We looked for the biaxial strain in the (001) plane at which SiO2 (C222_1) has a volume per atom of 15.025 Å³, to within 0.030 Å³, using r2SCAN in the unnamed code. Runs were only possible at -1, -0.5, 0, +0.5 and +1 %.

At 0 %, the first calculation gave 14.905 Å³.

Because stretching a crystal usually gives it more volume and the last result was too low, the next setting followed directly: +0.5 %. Its run gave 15.033 Å³. This was within the tolerance, so the search ended after two runs.